# Identifying a crystal with the required elastic constant C44 among crystals that contain antimony

This section describes a search among 13 crystals that contain antimony for one whose elastic constant C44 equals 5 GPa, within 1 GPa. Each candidate is calculated individually with CHGNet 0.3.0 in the chgnet package. The mean nearest-neighbour distance of each candidate is known from earlier calculations and is listed below.

| candidate | structure | mean nearest-neighbour distance (Å) |
|---|---|---|
| Na3Sb | P6_3/mmc | 3.15 |
| Ba2BiSbO6 | P4/mmm | 2.30 |
| NaSbO3 | R-3 | 2.08 |
| KSbO3 | R-3 | 2.14 |
| FeSbO4 | I4_1md | 2.00 |
| YSb | rock salt | 3.11 |
| AlSb | wurtzite | 2.69 |
| InAg2SbO5 | P4mm | 2.15 |
| ScNiSb | half-Heusler | 2.65 |
| BaCd2Sb2 | P-3m1 | 3.08 |
| GaAlSb2 | P-4m2 | 2.68 |
| Fe3SbO7 | R3m | 1.91 |
| Mg3WPb3Sb2O14 | P321 | 1.99 |

The selection of candidates is guided by earlier results for crystals that contain antimony, in which a larger mean nearest-neighbour distance mostly goes with a lower elastic constant C44.

Starting with NaSbO3, the result obtained is 16 GPa. Since the result exceeds the target, the next candidate should have a larger mean nearest-neighbour distance. InAg2SbO5, at 2.15 Å, is selected and yields 4 GPa. This crystal meets the criterion, and no further candidates need to be examined.